A chosen bulk modulus sought among crystals of space group Pmn2_1

The question was which of 13 crystals of space group Pmn2_1 has a bulk modulus of 157.61 GPa, within 5.00 GPa. The bulk modulus was calculated with PBEsol in VASP 6.6.1, for one candidate at a time.

The table below gives the mean nearest-neighbour distance for each candidate, as obtained in earlier calculations.

| candidate | mean nearest-neighbour distance (Å) |
|---|---|
| InBAsP | 2.1250 |
| ScGaN2 | 1.9799 |
| GaInTeS | 2.5904 |
| FeTeS | 2.3292 |
| AlGa2SbAs2 | 2.4823 |
| ZrTiN | 2.1312 |
| In2SbAs | 2.6808 |
| RbNaLi2O2 | 2.1021 |
| ScAlAsP | 2.4354 |
| Ga2SbAs | 2.4957 |
| Al2SbAs | 2.5100 |
| FeAsI | 2.4062 |
| ScInN2 | 2.1043 |

Earlier results for crystals of space group Pmn2_1 show that those with a larger mean nearest-neighbour distance mostly have a lower bulk modulus, and this was used to guide the choice of candidates. For InBAsP, the first candidate, the bulk modulus came out as 89.87 GPa. Too low a result was obtained, and the next candidate, ScGaN2, was picked for its smaller mean nearest-neighbour distance of 1.9799 Å. Its result is 156.98 GPa. This crystal is therefore the one that was looked for, and the search was ended there.